Candidates among crystals that contain cadmium for a wanted elastic constant C12

The question was which of these 15 crystals that contain cadmium has an elastic constant C12 of 34.3 GPa, give or take 2.0 GPa. I ran the candidates one by one with PET-MAD-S 1.6 in UPET. Earlier calculations give the mean nearest-neighbour distance for each candidate:

```
candidate                  mean nearest-neighbour distance (Å)
BaCdBiF (P4/nmm)                                        2.8335
CdHgTeSe (P3m1)                                         2.7220
Zn3CdTe4 (P-43m)                                        2.6782
Mg2Cd4HgSe7 (R3m)                                       2.6222
Cd2PbP2 (P-4m2)                                         2.7800
CdSe (wurtzite)                                         2.6541
Zn3CdSe4 (P3m1)                                         2.4751
Cd2HgTe3 (P3m1)                                         2.8383
BaCd2Sb2 (P-3m1)                                        3.0234
LiCdF3 (cubic perovskite)                               2.3480
Cd2HgTe2Se (P3m1)                                       2.7493
Cd2NF (R-3m)                                            2.3766
MgCd3 (Cu3Au type)                                      3.1034
Zn2Cd3HgS6 (P3m1)                                       2.4416
ZrCdN2 (R-3m)                                           2.2877
```

For crystals that contain cadmium, earlier results show a clear trend. A larger mean nearest-neighbour distance usually means a lower elastic constant C12. So I picked candidates with that in mind.

The first candidate was BaCdBiF. Its elastic constant C12 came out at 13.9 GPa. Too low. Next was Mg2Cd4HgSe7, with a smaller mean nearest-neighbour distance of 2.6222 Å. The result was 37.7 GPa. A linear estimate from the last two results points to a mean nearest-neighbour distance near 2.6524 Å. The closest remaining candidate is CdSe (2.6541 Å). The result was 38.2 GPa. With CdSe the result moved the wrong way. So mean nearest-neighbour distance isn't the only factor. I continued from there. As the result lay above the target, Zn3CdTe4 was taken next for its larger mean nearest-neighbour distance of 2.6782 Å, and it gave 35.9 GPa. That matches 34.3 GPa within the tolerance. This is the one. It took four runs.